I want to know at which biaxial strain in the (0001) plane the band gap of Na2BiSbO6 (R3) comes to 1.43 eV, within 0.02 eV. To find out, I run PBE calculations in GPAW. I can only run the calculation at the following settings: -1, 0, +1 and +2 %.

A run at −1 % comes first, and it yields 1.72 eV.

Since I began at an extreme setting and the value was too high, every remaining candidate lies on one side of it. I therefore move to +1 % and obtain 1.44 eV.

That meets the tolerance, and the search is complete.